Which of the 15 crystals that contain tantalum has a mean nearest-neighbour distance of 2.511 Å, give or take 0.030 Å? I checked one candidate at a time with PBEsol calculations in VASP. The table gives the mean atomic mass, known beforehand, for each candidate.

| candidate | structure | mean atomic mass (u) |
|---|---|---|
| TaInO4 | P2/c | 59.96 |
| CaTa2Bi2O9 | I4/mmm | 68.85 |
| TaVO4 | Pmmm | 49.31 |
| TaWCN | R3m | 97.70 |
| Li3TaSe3S | R3m | 58.84 |
| K3Ta3B2O12 | P-62m | 43.69 |
| ScTaGa2Pt2 | Pmc2_1 | 125.92 |
| Ta4GeSnC4 | Imm2 | 96.32 |
| Ta4CN3 | P-3m1 | 97.23 |
| TaV2C3 | P-6m2 | 53.14 |
| TaWSi2 | R-3m | 105.24 |
| Ta2NbWSe8 | P-1 | 105.87 |
| YHf2TaO8 | I-4 | 62.90 |
| TaHgS2 | R-3m | 111.41 |
| TiTaW2Mo4 | R-3m | 122.54 |

The guide here was a trend from earlier results for crystals that contain tantalum, in which a higher mean atomic mass mostly comes with a larger mean nearest-neighbour distance.

Starting with Li3TaSe3S, I got a mean nearest-neighbour distance of 2.393 Å.

That is too low, so the next candidate needed a higher mean atomic mass: CaTa2Bi2O9, with 68.85 u. It gave 2.096 Å.

The result for CaTa2Bi2O9 moved away from the target, against the rule of thumb, so the mean atomic mass is clearly not all that counts. To bring the value up, I chose TaHgS2, with a higher mean atomic mass of 111.41 u, and it gave 2.667 Å.

The last two results, joined by a straight line, point to a mean atomic mass of about 99.78 u. Among those left, TaWCN is closest with 97.70 u. Its result was 2.136 Å.

A linear estimate from the last two results gives a mean atomic mass of about 107.38 u. The nearest candidate still left was Ta2NbWSe8 (105.87 u), which gave 2.527 Å.

This one fits, and the search ended after five runs.